The task is to find, among 15 crystals of four elements, one whose band gap is 1.4 eV to within 0.2 eV. Each candidate is calculated separately with mBJ in VASP. The crystal structures were relaxed beforehand with PBE. The following table gives the known mean atomic mass for each candidate.

| candidate | structure | mean atomic mass (u) |
|---|---|---|
| ZrSi4GeN8 | Pm | 27.7 |
| Li2AlGaO4 | C222_1 | 21.8 |
| AlGaCu2S4 | I-4 | 44.0 |
| SnPb2SeS2 | I4mm | 112.7 |
| LiCdAsO4 | I-4 | 36.9 |
| Sc2Al2GaN5 | C2/m | 28.4 |
| Al3GaAs3P | R3m | 50.8 |
| ScAlCu2O4 | C2/m | 32.9 |
| Li2NiW2O8 | P-1 | 43.7 |
| YScAlN3 | P3m1 | 33.8 |
| TiSiN2O | Cc | 24.0 |
| ZrHfTi2O8 | I-4 | 41.1 |
| Li4PbSe2I2 | P4/mmm | 71.9 |
| SiSn2CO8 | C2 | 33.8 |
| SnPbSeS | R3m | 109.2 |

Among crystals of four elements, a higher mean atomic mass mostly goes with a smaller band gap, according to earlier results. We use this to choose the next candidate.

The first candidate is ScAlCu2O4, with a band gap of 2.1 eV. The value exceeds the target, which points to a crystal with a higher mean atomic mass. AlGaCu2S4 has 44.0 u, and its calculation gives 1.7 eV. A linear estimate based on the last two results points to a mean atomic mass of about 52.3 u. We take Al3GaAs3P, whose mean atomic mass of 50.8 u is closest among those left, and get 2.0 eV. With Al3GaAs3P, the value moved away from the target instead of towards it. This shows that the mean atomic mass does not settle the matter alone, and the search continues. Since the value is too high, we choose Li4PbSe2I2, whose mean atomic mass is higher, at 71.9 u. Its result is 1.4 eV. The search is therefore complete after four runs, and this crystal is the answer.